At which pressure does the lattice parameter a of LaScO3 (P3m1) come to 3.6634 Å, within 0.0010 Å? This is answered by WC calculations carried out in GPAW. Only 0, 1.5, 3 and 4.5 GPa are supported as settings for new runs.

Starting at 0 GPa, the result is 3.6808 Å. It is known that pressure usually shortens the lattice parameters. With the current value too high, 1.5 GPa was therefore chosen next, and 3.6722 Å was obtained. A straight line through the last two runs reaches the target at about 3.0 GPa. The nearest available setting is 3 GPa, which gives 3.6639 Å. This result lies within the tolerance of the target value, so no further runs were made.

A complete list of the runs, in chronological order, is given below.

| pressure (GPa) | a (Å) |
|---|---|
| 0 | 3.6808 |
| 1.5 | 3.6722 |
| 3 | 3.6639 |